Calculations with PBEsol, run in the unnamed plane-wave code, are used here to find the biaxial strain in the (0001) plane that brings the density of RuMo (WC type) to 11.268 g/cm³ within 0.030 g/cm³. Runs are possible at -1.2, 0, +1.2 and +2.4 %, and at no other settings.

At 0 %, the starting point, the result is 11.440 g/cm³. The result so far is too high, and physics points the way: stretching a crystal usually lowers its density. Moving accordingly to +1.2 % gives 11.258 g/cm³. That meets the target within the tolerance, so no further runs are needed.